At which biaxial strain in the (001) plane does the minimum optical phonon frequency of Mg3ZnSeS3 (Pmm2) come to 52.49 cm⁻¹, within 0.90 cm⁻¹? This is answered with PBEsol in VASP. The calculations cover only the settings -3, -2, -1 and 0 %.

At -1 %, the first run gives 57.28 cm⁻¹. This is above the target. A second run, at -3 %, is needed to find the direction. It gives 47.45 cm⁻¹. A straight line through the last two runs reaches the target at about -2.0 %. The nearest setting available is -2 %. It gives 52.59 cm⁻¹. This meets the target of 52.49 cm⁻¹ within the tolerance. The search is complete.